The task is to pick from 14 crystals that contain beryllium the one whose elastic constant C33 is 137.6 GPa, to within 7.0 GPa. Each candidate in turn is calculated with PET-OMAD-S, using UPET.

The mean nearest-neighbour distance of every candidate is known from earlier calculations. The table lists them.

| candidate | structure | mean nearest-neighbour distance (Å) |
|---|---|---|
| BeS | wurtzite | 2.095 |
| Mg2BeAsP | P3m1 | 2.478 |
| ScBe5 | P6/mmm | 2.251 |
| YNbBe2SiGe | P-3m1 | 2.378 |
| MgBeSe2 | P3m1 | 2.311 |
| BeCdSi2As4 | I-4 | 2.343 |
| Be2HgTe2Se | I-4m2 | 2.432 |
| ZrHfBe10 | P6/mmm | 2.231 |
| Be2CdS3 | I-4m2 | 2.181 |
| LiBe2SiGe | P4/nmm | 2.361 |
| Zn3Be2Hg3S8 | P3m1 | 2.281 |
| BePbTeS | R3m | 2.361 |
| BeO | wurtzite | 1.645 |
| Be2Cd2HgTe5 | R3m | 2.608 |

Among crystals that contain beryllium, those with a larger mean nearest-neighbour distance mostly have a lower elastic constant C33, according to earlier results. The search follows this.

The first calculation, for BeO, gives an elastic constant C33 of 476.7 GPa.

We need to come down, so we choose BePbTeS, whose mean nearest-neighbour distance is larger, at 2.361 Å. This gives 92.7 GPa.

A straight line through the last two results puts the target at a mean nearest-neighbour distance of about 2.277 Å. The closest remaining candidate is Zn3Be2Hg3S8, at 2.281 Å. It gives 158.2 GPa.

A linear estimate from the last two points gives a mean nearest-neighbour distance of about 2.306 Å. Of those left, MgBeSe2 comes nearest, with 2.311 Å. It gives 132.8 GPa.

That matches the target of 137.6 GPa. The search ends here.